I look for an ionisation energy of 6.55 eV, within 0.20 eV, among 12 films that contain zinc. The calculations are done with PBE0@PBE in GPAW 26.7.0, one crystal at a time. The crystal structures had been relaxed beforehand with a different method, PBEsol. The table below lists the band gap of every candidate, taken from earlier calculations.

```
candidate         crystal structure    film  band gap (eV)
ZnCl2(100)                   Pna2_1  12.8 Å          5.517
ZnCdF4(010)                    Cmmm  14.0 Å          5.979
Zn3CdO4(010)                     Cm   6.6 Å          3.437
MgZn2Te2Se(100)                Imm2   6.4 Å          3.250
ZnSb(010)                      Pbca   3.8 Å          2.081
Zn3SeS2(11-20)                 P3m1   5.8 Å          3.985
MgZnSeS(11-20)                 P3m1   4.0 Å          4.904
Zn4SeS3(010)                     Cm   3.8 Å          4.909
CaZnF4(010)                    Cmmm  10.6 Å          7.633
ZnCd3HgTe5(010)                  Cm   4.5 Å          3.279
MgZn2SeS2(11-20)               P3m1   7.8 Å          4.311
Zn3TeSeS(11-20)                P3m1   8.1 Å          3.517
```

Within films that contain zinc, earlier results point to a trend: the band gap and the ionisation energy mostly increase together. I choose the next candidate with this in mind.

I start with CaZnF4(010), whose ionisation energy comes out at 9.99 eV. That is too high, so I turn to a crystal with a smaller band gap: MgZn2SeS2(11-20), at 4.311 eV. It gives 7.17 eV. From a linear estimate based on the last two results, the target should lie near a band gap of 3.581 eV. The closest remaining candidate is Zn3TeSeS(11-20) (3.517 eV). It gives 6.45 eV. That meets the target 6.55 eV within the tolerance, so the search ends with this crystal.